Screening crystals of three elements for a target density

The target is a density of 2.3 g/cm³, within 0.2 g/cm³. There are 11 crystals of three elements to choose from. Each is calculated in turn with PBE+D3(BJ) in the unnamed plane-wave code. The table below gives the mean atomic mass of each candidate, which is already known.

| candidate | structure | mean atomic mass (u) |
|---|---|---|
| SnPbAs2 | R3m | 118.94 |
| CuSnO2 | P4/nmm | 53.56 |
| WSeS | Pm | 98.29 |
| Al8Se5S3 | P3m1 | 44.18 |
| AlB5P6 | Amm2 | 22.24 |
| LiHO | Cmcm | 7.98 |
| AlB2N3 | P-6m2 | 15.10 |
| AlB5As6 | P-6m2 | 44.21 |
| GaIn3S4 | Pm | 67.80 |
| Al3B5N8 | P3m1 | 15.44 |
| NbAsS4 | I-4 | 49.34 |

We choose candidates using a trend in earlier results for crystals of three elements. In these, the density is mostly higher when the mean atomic mass is higher.

The search begins with CuSnO2. Its density is 6.2 g/cm³.

This is too high, so the next candidate has a lower mean atomic mass: LiHO, with 7.98 u. It gives 1.8 g/cm³.

A straight line through the last two points suggests a mean atomic mass of about 13.16 u. The candidate left that comes nearest is AlB2N3, with 15.10 u. It gives 2.3 g/cm³.

This crystal meets the target. The search took three runs.